At which pressure does Ag (fcc) have a volume per atom of 15.9 Å³, to within 0.1 Å³? Calculations with r2SCAN in VASP are used to answer this. Runs are possible only at the following settings: 0, 3, 6, 9 and 12 GPa.

At 0 GPa, the first result is 17.3 Å³. So far the result is too high. It is known that pressure lowers the volume per atom. Following this, the search moves to 6 GPa and obtains 16.5 Å³. Going further in the same direction, the run at 12 GPa gives 15.8 Å³. The search is complete after three runs, since the value meets the tolerance. By interpolation, the value would be exactly 15.9 Å³ at about 11.14 GPa.